For BaTiO3 (P4mm), the volume per atom should come to 12.801 Å³, within 0.020 Å³. Calculations with PBEsol in SIESTA determine the biaxial strain in the (001) plane needed. Calculations are available only at the following settings: -1.5, -0.75, 0, +0.75 and +1.5 %.

At 0 %, the result is 12.718 Å³. The value so far is too low. Since stretching a crystal usually gives it more volume, the next run moves to +1.5 %, which gives 12.894 Å³. The linear estimate from the last two runs is about +0.71 %. We take +0.75 %, the nearest setting available, and obtain 12.800 Å³. This meets the target: at +0.75 % the value is 12.800 Å³, after three runs.